# Search over pressure for a chosen lattice parameter a of La2LuAl3O9 (Cmmm)

The aim is to find the pressure that brings the lattice parameter a of La2LuAl3O9 (Cmmm) to 5.2843 Å, with a tolerance of 0.0020 Å. Runs were done with PET-OMat-S+D3(BJ) in UPET 0.3.1. Apart from 0, 1.5, 3 and 6 GPa, no settings are accessible to the runs.

Starting at 0 GPa, the result is 5.2978 Å. The value so far is too high. Since pressure usually shortens the lattice parameters, the next run uses 3 GPa, which gives 5.2729 Å. The linear estimate based on the last two points is about 1.6 GPa. Since 1.5 GPa is the nearest setting that can be used, it was run next and yields 5.2851 Å. That lies within the tolerance, and no further runs were needed.

Each of the runs discussed above is collected in the table that follows, ordered as they were run.

```
pressure (GPa),a (Å)
0,5.2978
3,5.2729
1.5,5.2851
```